Which of these 8 crystals of 5 elements has an effective electron mass of 0.108 mₑ, to within 0.020 mₑ? We work through them one at a time with GLLB-SC in GPAW 26.7.0. The atomic positions and cell shapes used here were obtained earlier with r2SCAN. Before starting, it helps to have the band gap of each candidate at hand. These values come from earlier calculations:

<table>
<tr><th>candidate</th><th>structure</th><th>band gap (eV)</th></tr>
<tr><td>Mg3ZnCd4Te5Se3</td><td>Pm</td><td>1.9</td></tr>
<tr><td>KSrCO3F</td><td>P-6m2</td><td>8.8</td></tr>
<tr><td>MgCdGeSnO6</td><td>R3</td><td>3.6</td></tr>
<tr><td>CsKSnH6O6</td><td>R3</td><td>6.9</td></tr>
<tr><td>Zn3CdTeSe2S</td><td>Pmm2</td><td>1.6</td></tr>
<tr><td>ScAlGaInAs4</td><td>Pm</td><td>1.2</td></tr>
<tr><td>Zn4SiGeSn2N8</td><td>P1</td><td>2.3</td></tr>
<tr><td>ZnBe5Cd3Hg3S12</td><td>P31m</td><td>1.9</td></tr>
</table>

Among crystals of 5 elements, a larger band gap mostly goes with a larger effective electron mass, according to earlier results. This tells us where to look first. The first candidate is Mg3ZnCd4Te5Se3. Its effective electron mass comes out as 0.145 mₑ. Above target, so we go to ScAlGaInAs4, whose band gap is smaller at 1.2 eV. Result: 0.103 mₑ. That is close enough to 0.108 mₑ, and this crystal is the one we were after.